# The biaxial strain in the (10-10) plane required for a target maximum zone-centre phonon frequency without LO shift of ZnSe (wurtzite)

The maximum zone-centre phonon frequency without LO shift of ZnSe (wurtzite) should reach 334.1 cm⁻¹, within 0.8 cm⁻¹. The biaxial strain in the (10-10) plane needed for this is found from Stillinger-Weber calculations in LAMMPS. Calculations are available only at the following settings: -2.4, -1.2, 0, +1.2 and +2.4 %.

The first run, at 0 %, gives 337.8 cm⁻¹. Since the value is too high and its trend unknown, a second run is made at -2.4 %. It yields 346.0 cm⁻¹. By a linear estimate, the target lies at about +1.1 %. The next run uses the nearest available setting, +1.2 %, and gives 334.1 cm⁻¹. The result meets the target of 334.1 cm⁻¹ within the tolerance, so no further run is needed. The search took three runs.